Screening crystals of space group Cm for a chosen effective hole mass

The question is which of 11 crystals of space group Cm has an effective hole mass of 0.305 mₑ, within 0.010 mₑ. The effective hole mass is calculated for one candidate at a time with PBEsol in GPAW with local orbitals. Earlier calculations already give the band gap for every candidate, as listed here:

| candidate | band gap (eV) |
|---|---|
| Al3Ga2InSb6 | 0.405 |
| B6Sb5As | 0.697 |
| Al3Ga2InP6 | 1.530 |
| Al2Ga5InAs8 | 0.379 |
| Al3Ga2InAs6 | 0.837 |
| Al6Sb5As | 0.933 |
| Li2HgSiTeSe3 | 0.914 |
| Si5Ge3 | 0.440 |
| Zn4Te2SeS | 0.884 |
| Al5Sb2As3 | 0.925 |
| Al4AsP3 | 1.731 |

Since earlier results for crystals of space group Cm show that a larger band gap mostly comes with a larger effective hole mass, that relation is used to decide which candidate to try. Al2Ga5InAs8 was calculated first and gives an effective hole mass of 0.106 mₑ. The value falls short, so the next choice is Al3Ga2InAs6, whose band gap of 0.837 eV is larger. Its result is 0.145 mₑ. The result is too low, so a crystal whose band gap is larger comes next. That is Al6Sb5As (0.933 eV), which gives 0.186 mₑ. That is too low, so the next candidate should have a band gap that is larger: Al3Ga2InP6, with 1.530 eV. It gives 0.274 mₑ. As the result lies below the target, the search continues with Al4AsP3, where the band gap is larger at 1.731 eV, and obtains 0.386 mₑ. Going by the results so far and the rule that guided the search, the crystal we want should have a band gap somewhere between 1.530 eV and 1.731 eV, but none of the candidates still untried falls in that range. The closest result came from Al3Ga2InP6, at 0.274 mₑ, so this is where the search ends after five runs.